For Ga3InN4 (P-4m2), I want the biaxial strain in the (001) plane that puts the maximum zone-centre phonon frequency without LO shift at 650 cm⁻¹, within 2 cm⁻¹. The runs use PBEsol in VASP 6.6.1. I could only run the calculations at -1.2, 0, +1.2 and +2.4 %.

I start at +2.4 %, which gives 635 cm⁻¹. The first run uses the setting at one end of the range and gives a value that is too low. Only settings on one side remain, so 0 % comes next. It gives 664 cm⁻¹.

A linear estimate gives about +1.2 %. The nearest setting to that is +1.2 %, where the result is 650 cm⁻¹. With this, the search is done. The result is within the tolerance, and it took three runs.